The question is at which share of Ag replaced by Pd the lattice parameter a of Ag (fcc) reaches 4.141 Å, within 0.002 Å. Calculations with PBE in the unnamed code answer it. The set of accessible settings is limited to 0, 3.7, 6.25 and 12.5 %.

A first run at 0 % gives 4.147 Å. Step one took the extreme setting. The value came out too high. This leaves settings on a single side. 6.25 % is chosen next. The result is 4.132 Å. Drawing a straight line through the last two runs puts the target at about 2.5 %. The run is made at 3.7 %, as close as possible. It gives 4.141 Å. The target of 4.141 Å is met within the tolerance. The search stops here.

All runs from this protocol are collected in the following table. They appear in the order of execution.

\begin{tabular}{lr}
\hline
share replaced (\%) & a (Å) \\
\hline
0 & 4.147 \\
6.25 & 4.132 \\
3.7 & 4.141 \\
\hline
\end{tabular}